Out of 17 germanium-doped crystals, we wanted the one whose substitution energy is 2.7 eV, give or take 0.2 eV. Each candidate was calculated in turn with PBE, using Quantum ESPRESSO. We already have the change in volume per atom of each candidate from previous calculations. They are:

| candidate | crystal structure | defect | change in volume (%) |
|---|---|---|---|
| Al2PN | R3m | Ge-doped, cell of 28 atoms | −0.282 |
| ScAl2InN4 | Pm | Ge-doped, cell of 32 atoms | 4.946 |
| Si3N4 | P31c | Ge-doped, cell of 28 atoms | 1.589 |
| ScAlCl6 | R-3 | Ge-doped, cell of 32 atoms | 1.660 |
| GaPt6Bi | P4/mmm | Ge-doped, cell of 32 atoms | 0.681 |
| GaIn2P3 | P3m1 | Ge-doped, cell of 24 atoms | −0.684 |
| AlNi | R-3m | Ge-doped, cell of 32 atoms | −0.049 |
| V6Ni16Si7 | Fm-3m | Ge-doped, cell of 29 atoms | 1.189 |
| AlMo6Si | Pm-3 | Ge-doped, cell of 32 atoms | 0.408 |
| In6AsP5 | P3m1 | Ge-doped, cell of 36 atoms | 0.710 |
| W3MoSi8 | P2/m | Ge-doped, cell of 24 atoms | 0.788 |
| ScBO3 | R-3c | Ge-doped, cell of 40 atoms | 2.266 |
| TiFeO3 | R3c | Ge-doped, cell of 40 atoms | 1.870 |
| Cu3SbSe4 | I-42m | Ge-doped, cell of 32 atoms | −1.730 |
| MgSiO3 | Imm2 | Ge-doped, cell of 30 atoms | 2.325 |
| GaN | wurtzite | Ge-doped, cell of 36 atoms | 4.626 |
| Pd2Si | P-62m | Ge-doped, cell of 27 atoms | 0.882 |

A helpful pattern from earlier work on germanium-doped crystals is that those with a larger change in volume per atom mostly have a higher substitution energy. We can use that to decide which candidate to try.

I started with Ge-doped V6Ni16Si7, which gives 1.1 eV. The result is below the target. I therefore moved to a crystal with a larger change in volume per atom, namely Ge-doped MgSiO3 (2.325 %), which gives 3.1 eV. Drawing a straight line through the last two points, the target should lie near a change in volume per atom of 2.098 %. The closest remaining candidate is Ge-doped ScBO3 at 2.266 %, which gives 4.7 eV. The rule of thumb did not hold for Ge-doped ScBO3, whose value moved away from the target. The change in volume per atom is only part of the picture, and the search goes on. Since the result is above the target, a crystal with a smaller change in volume per atom is chosen next. This is Ge-doped ScAlCl6, whose change in volume per atom is 1.660 %, and it gives 3.3 eV. From a linear estimate based on the last two results, a change in volume per atom of about 1.400 % is needed. Among the remaining crystals Ge-doped Si3N4, at 1.589 %, is nearest to that. It gives 2.6 eV. That is close enough to 2.7 eV, so the search stops with this crystal.